## Selecting among crystals that contain antimony by volume per atom

Among 15 crystals that contain antimony, the search looks for one with a volume per atom of 29.6 Å³, within 0.8 Å³. Each candidate is calculated separately with SevenNet-l3i5 in SevenNet 0.13.0.

The mean atomic mass of each candidate is already known and is listed below.

| candidate | mean atomic mass (u) |
|---|---|
| BaMnSb2 (I4/mmm) | 108.9 |
| Pt4Bi7Sb (R3) | 197.1 |
| CuSbTe2 (R3m) | 110.1 |
| Y2V2AlSb (Amm2) | 71.4 |
| GaB2SbP2 (P3m1) | 45.8 |
| Al2InSb3 (P3m1) | 89.0 |
| In3Sb2As (Cm) | 110.5 |
| TaSbO4 (Pmn2_1) | 61.1 |
| CsHfSb (P4/nmm) | 144.4 |
| InFe2Sb (P-6m2) | 87.1 |
| GeSb2S4 (R-3m) | 63.5 |
| Na2SrCdSb2 (Pmc2_1) | 81.6 |
| InNiSb2 (P-4m2) | 104.3 |
| SrSbP (P4/nmm) | 80.1 |
| SbAsO5 (C2/c) | 39.5 |

The choice of candidate follows a trend from earlier results for crystals that contain antimony: where the mean atomic mass is higher, the volume per atom is mostly larger as well.

First calculated is Al2InSb3. Its volume per atom comes out as 32.3 Å³. The result lies above the target. Next is SrSbP, whose mean atomic mass of 80.1 u is lower, and the calculation gives 29.2 Å³. The result is close enough to the target, and the search stops at this crystal.